The aim is to find a crystal among 9 crystals of space group R3 whose minimum direct gap is 1.00 eV, accurate to 0.10 eV. Candidates are run one at a time with mBJ in VASP. The geometries used here come from an earlier relaxation with r2SCAN.

The mean atomic mass of all candidates is already available, as shown in the following table.

```
candidate   mean atomic mass (u)
Zn3SeS2                     56.5
CsHgAs3O6                   59.5
Li7TaO6                     23.3
LiTa2AgSe6                  95.1
Cd3SeS2                     80.1
Mg2TiSiO6                   22.1
Hg3SeS2                    124.1
CsZnAs3O6                   47.2
CsCdAs3O6                   51.5
```

Earlier results for crystals of space group R3 show that those with a higher mean atomic mass mostly have a smaller minimum direct gap, which guides the choice.

For Cd3SeS2, the first candidate, the calculated minimum direct gap is 2.34 eV. This is above the target, so we move to a crystal with a higher mean atomic mass, namely LiTa2AgSe6 (95.1 u), which gives 1.07 eV. This is the crystal we were looking for, so the search ends here.